Which biaxial strain in the (001) plane gives Li2WO4 (spinel) an in-plane stress of 2.338 GPa? A deviation of up to 0.300 GPa is accepted. The in-plane stress is calculated with optB88-vdW in SIESTA 5.4.2. The available settings are -2.4, -1.2, +1.2 and +2.4 %. No others can be computed.

The first run, at −1.2 %, gives −1.421 GPa.

The value so far is too low. Since more stretching needs more tensile stress, the next setting is +2.4 %. It gives 2.199 GPa. With 2.199 GPa, the run at +2.4 % meets the target of 2.338 GPa. In total, two runs were needed.